I wanted to find out which of 13 crystals that contain calcium had a mean nearest-neighbour distance of 2.871 Å, within 0.040 Å. The candidates were calculated one at a time with PBEsol in VASP.

For all candidates, the mean atomic mass was already available, as shown in the table.

| candidate | mean atomic mass (u) |
|---|---|
| CaCo2AsP (I4mm) | 53 |
| CaTi2Sn2 (P4/nmm) | 75 |
| Ca3SeO2 (I4/mmm) | 39 |
| CaCrO2 (P4/mmm) | 31 |
| Ca3AsP (Pmm2) | 45 |
| Ca10As5Br4Cl (R-3m) | 57 |
| Ca2TiPbO6 (I4/m) | 43 |
| Ca2ScBiO6 (P4/mmm) | 43 |
| Ca3BBr3N2 (R32) | 44 |
| Ca4Te3Se (P-4m2) | 78 |
| CaGe2 (P6/mmm) | 62 |
| CaCd2PbO4 (P4/mmm) | 67 |
| KCaZrTaO6 (F-43m) | 45 |

Among crystals that contain calcium, a higher mean atomic mass had mostly come with a larger mean nearest-neighbour distance in earlier results, so this trend was followed when picking candidates.

1. The first candidate was CaCrO2, with a calculated mean nearest-neighbour distance of 2.059 Å.
2. To bring the value up, a candidate with a higher mean atomic mass was needed. The choice was CaGe2, at 62 u, and its result was 2.764 Å.
3. A straight line through the last two results put the target at a mean atomic mass of about 67 u. Of the remaining candidates, CaCd2PbO4 came closest, with 67 u, and it gave 2.289 Å.
4. For CaCd2PbO4, the result went the wrong way, against the rule of thumb. The mean atomic mass was therefore not the whole story, and the search continued. To bring the value up, a candidate with a higher mean atomic mass was needed. The choice was Ca4Te3Se, at 78 u, and its result was 2.945 Å.
5. A linear estimate from the last two results placed the target at a mean atomic mass of about 77 u. The nearest candidate left was CaTi2Sn2 (75 u), which gave 2.881 Å.

The result was within the tolerance, so this crystal was the one looked for.